At what biaxial strain in the (0001) plane does MgZnO2 (P3m1) arrive at a static permittivity of 8.0, give or take 0.1? The search below answers this with PBEsol calculations in VASP. Because runs can only be performed at -1.5, 0, +1.5 and +3 %, the question comes down to choosing among these settings.

Starting at +3 %, the calculation returns 8.4. The search began at the edge of the range, where the result turned out too high. That narrowed the options to settings on one side only, and the following run, with +1.5 %, gives 8.0. The result sits close enough to the target to count as a hit, and the search finishes after two runs.